Screening single layers for a given effective hole mass

To find an effective hole mass of 0.611 mₑ, within 0.050 mₑ, among 12 single layers, I ran PBE+D3(BJ) calculations in GPAW 26.7.0 for one candidate after another. The band gap of each candidate is known from earlier calculations and is listed below.

| candidate | band gap (eV) |
|---|---|
| WMo2Se3S3 | 1.647 |
| W3SeS5 | 1.885 |
| PtO2 | 1.692 |
| Sn2SeS3 | 1.090 |
| CdSnS2 | 0.899 |
| YCl3 | 4.984 |
| Bi2Sb2Te4SeS | 0.870 |
| W2MoTeS5 | 1.731 |
| Sc2BiSbTe2Se4 | 1.332 |
| ZrHf2Ti2S10 | 0.600 |
| Mo4Se5S3 | 1.597 |
| Ga2Te2ICl | 1.688 |

For single layers, previous results indicate that the band gap and the effective hole mass tend to rise together: where the band gap is larger, the effective hole mass is mostly larger as well. This informs the order of candidates.

The first candidate is Bi2Sb2Te4SeS, with a calculated effective hole mass of 0.422 mₑ. Since the result is below the target, I chose a crystal with a larger band gap, namely Sn2SeS3 (1.090 eV), which gave 0.467 mₑ. The value is too low. Moving to a larger band gap, the next candidate was Sc2BiSbTe2Se4, with 1.332 eV, and it gave 0.410 mₑ. This result for Sc2BiSbTe2Se4 runs against the expected trend, so the band gap cannot be relied on entirely. Since the result is below the target, I chose a crystal with a larger band gap, namely WMo2Se3S3 (1.647 eV), which gave 0.582 mₑ. This is the crystal in question, and the search ends after four runs.